The question is at which strain along [111] under uniaxial stress the uniaxial stress of PtSn2 (fluorite) reaches −2.7 GPa, within 0.3 GPa. Calculations with PBEsol in VASP answer it. The available runs are limited to -3, -1.5, +1.5 and +3 %.

At −1.5 %, the first run gives −1.4 GPa. The result so far is too high. Since more stretching needs more tensile stress, the next setting is −3 %. It gives −2.9 GPa. The result is close enough to the target. The search took two runs. Between the runs, an interpolation gives −2.80 % as the setting for exactly −2.7 GPa.